We searched for the pressure that brings the minimum direct gap of HgS (P3_221) to 1.238 eV within 0.020 eV, using LDA in FLEUR MaX-R8.1. Structures were relaxed beforehand with HSE06+D3. No setting other than 0, 0.5, 1, 1.5 and 2 GPa can be run.

The run at 0 GPa comes first and gives 1.534 eV. With the first run at an extreme setting and its value too high, the search can only continue to one side. 1 GPa gives 1.324 eV. A linear estimate from the last two runs puts the target at about 1.41 GPa, so we run the closest setting, 1.5 GPa, and get 1.227 eV. This lies close enough to the target of 1.238 eV, and the search is complete after three runs.